The aim here is to find the strain along [0001] under uniaxial stress at which the volume per atom of GaIn2As2P (P3m1) reaches 26.904 Å³, to within 0.020 Å³. This was done with calculations using SevenNet-l3i5 in SevenNet. Because the available runs cover just 0, +1, +2 and +3 %, the question can only be answered to the resolution of these settings.

The first run, at +3 %, gives 27.050 Å³.

It is known that stretching a crystal usually gives it more volume. As the result up to this point was too high, this pointed towards +1 %, which gave 26.764 Å³.

A straight line through the last two runs reaches the target at about +2.0 %. The nearest available setting is +2 %, which gives 26.905 Å³.

This lies close enough to the target of 26.904 Å³, and the search was therefore stopped after three runs.